The goal here is to find the biaxial strain in the (0001) plane at which TiCoGe (P-62m) has a mean nearest-neighbour distance of 2.4750 Å, within 0.0009 Å. We answer this with PBE, using VASP. You may choose only among -1.5, -0.75, 0, +0.75 and +1.5 %, since no other settings can be run.

As a starting point, we take 0 %. The result is 2.4685 Å. At this point the value is too low. It is known that stretching a crystal usually moves its atoms apart, so the search moves to +0.75 %. The result there is 2.4749 Å. That is close enough to 2.4750 Å, and no further runs are needed.